# Finding the strain along [0001] under uniaxial stress that gives Ga3InSeS3 (P3m1) a chosen band gap

The band gap of Ga3InSeS3 (P3m1) is to be brought to 0.654 eV, within 0.010 eV, by a suitable choice of strain along [0001] under uniaxial stress. The calculations use optB88-vdW in SIESTA 5.4.2. Only the settings -3, -2, -1 and 0 % are available for runs.

At −3 %, the first run yields 0.569 eV.

The first run used a setting at one end of the available range, and its result was too low. Only settings on one side of it remain, so the next run uses −1 %, which gives 0.731 eV.

A linear estimate from the last two results places the target near −2.0 %, so the next run is at −2 %, the closest setting. It gives 0.651 eV.

This meets the target of 0.654 eV within the tolerance, and no further runs are needed.